The question here is which of 15 crystals of space group P4mm has a formation energy of -0.444 eV/atom, within 0.100 eV/atom. The formation energy is calculated one candidate at a time with r2SCAN in GPAW.

For every candidate, the mean atomic mass is already available, as shown below.

<table>
<tr><th>candidate</th><th>mean atomic mass (u)</th></tr>
<tr><td>ZrTiSn2O6</td><td>47.25</td></tr>
<tr><td>Ca4AlBi</td><td>66.05</td></tr>
<tr><td>Cu3S2</td><td>50.95</td></tr>
<tr><td>ScAl2InN4</td><td>33.72</td></tr>
<tr><td>Y2ScInN4</td><td>49.20</td></tr>
<tr><td>YMg2AsC</td><td>44.89</td></tr>
<tr><td>Ti2Ta2Cu5Ag</td><td>88.32</td></tr>
<tr><td>Nb2CrMoN2</td><td>60.30</td></tr>
<tr><td>YScIn2N4</td><td>52.44</td></tr>
<tr><td>PbZrO3</td><td>69.28</td></tr>
<tr><td>InAg</td><td>111.34</td></tr>
<tr><td>CaTiO3</td><td>27.19</td></tr>
<tr><td>Al7NiPt2Ru4</td><td>74.43</td></tr>
<tr><td>Ru4AsP</td><td>85.03</td></tr>
<tr><td>ZnPbS2</td><td>84.17</td></tr>
</table>

Previous results for crystals of space group P4mm indicate that the formation energy is mostly higher where the mean atomic mass is higher. This relation guided the search.

The first calculation is for YScIn2N4 and gives -0.969 eV/atom. Since the result is below the target, a crystal with a higher mean atomic mass is chosen next. This is Ca4AlBi, whose mean atomic mass is 66.05 u, and it gives -0.482 eV/atom. This matches the target of -0.444 eV/atom within the tolerance, so the search among the crystals ends here.